### Search over pressure for a wanted minimum direct gap of TaGaAs2Br2 (Pm)

The pressure at which the minimum direct gap of TaGaAs2Br2 (Pm) reaches 0.74 eV, within 0.01 eV, was determined by calculations with LDA in SIESTA. The crystal structures had been relaxed with PBE+D3(BJ) before these calculations were made. Calculations are restricted to the settings 0, 0.5, 1 and 1.5 GPa, and no others can be run.

A first run was made at 0 GPa and gave 0.77 eV.

Since the first run already used an extreme setting and its value came out too high, the search could only continue in one direction. The next run was made at 1 GPa, which gave 0.71 eV.

From a straight line through the last two runs, the target is expected at about 0.50 GPa. The closest available setting is 0.5 GPa, and it gave 0.74 eV.

The target of 0.74 eV is met within the tolerance, so no further runs were needed.

For reference, the runs are collected in the table below, in order of execution.

```json
[
  {"pressure (GPa)": 0, "minimum direct gap (eV)": 0.77},
  {"pressure (GPa)": 1, "minimum direct gap (eV)": 0.71},
  {"pressure (GPa)": 0.5, "minimum direct gap (eV)": 0.74}
]
```